Target: a lattice parameter a of 3.118 Å for Mg (hcp), within 0.002 Å. The pressure is varied. Runs use PBEsol in Quantum ESPRESSO. Runs are available only at 0, 0.5, 1 and 2 GPa.

First run: 0 GPa, giving 3.167 Å. Current value: too high. It is known that pressure usually shortens the lattice parameters. That points to 0.5 GPa, which gives 3.154 Å. A linear estimate from the last two runs puts the target at about 1.88 GPa. The next run is at 2 GPa, the nearest setting. Result: 3.119 Å. That is close enough to 3.118 Å. Search done after three runs.